Using PBEsol in the unnamed plane-wave code, we look for the share of Al replaced by In at which MgAlPO5 (P2_1/c) reaches a maximum zone-centre vibration frequency of 1121 cm⁻¹, allowing 4 cm⁻¹ either way. Only a fixed set of settings is available for runs, namely 0, 25, 50, 75 and 100 %.

We start at 75 % and get 1086 cm⁻¹. That is too low, and from one run we cannot tell which way to go, so the second run is at 50 %. It gives 1114 cm⁻¹. That moved in the right direction, just not far enough. The next run is at 0 %, with a result of 1155 cm⁻¹. Since the target falls between 0 % and 50 %, the next run is at 25 %, in between. The result is 1135 cm⁻¹. Neither 25 % nor 50 % gets within the tolerance, even though the target of 1121 cm⁻¹ lies between their results and no other setting sits between them. 50 % comes closest with 1114 cm⁻¹. Drawing a straight line between the two results gives about 42 % for the target.

The table below collects every run from this page, in the order they were made.

| share replaced (%) | max. vibration at Γ (cm⁻¹) |
|---|---|
| 75 | 1086 |
| 50 | 1114 |
| 0 | 1155 |
| 25 | 1135 |